Calculations with HSE03 in VASP seek the biaxial strain in the (0001) plane at which the minimum direct gap of BN (P-6m2) equals 5.82 eV, within 0.02 eV. The crystal structures had been relaxed with rev-vdW-DF2 before these calculations. Runs can be made at -4.5, -3, -1.5 and 0 % only.

The search starts at -1.5 %. This gives 5.70 eV.

The value is too low. With only one run, the direction is unclear. A run at -3 % gives 5.83 eV.

The result lies within the tolerance. No further runs were needed.

Interpolation between the runs gives exactly 5.82 eV at about -2.88 %.